At which biaxial strain in the (001) plane does the mean nearest-neighbour distance of TaV2 (cubic Laves) come to 2.5945 Å, within a tolerance of 0.0010 Å? This is established through calculations with LDA using VASP 6.6.1. Calculations can be performed only at the following settings: 0, +1, +2 and +3 %.

A first calculation is carried out at 0 % and returns 2.6147 Å. A result above the target at the outermost setting leaves only one direction open for the search. The calculation proceeds to +2 %, which gives 2.5949 Å. The target is thereby reached within the tolerance, and the search closes after two runs.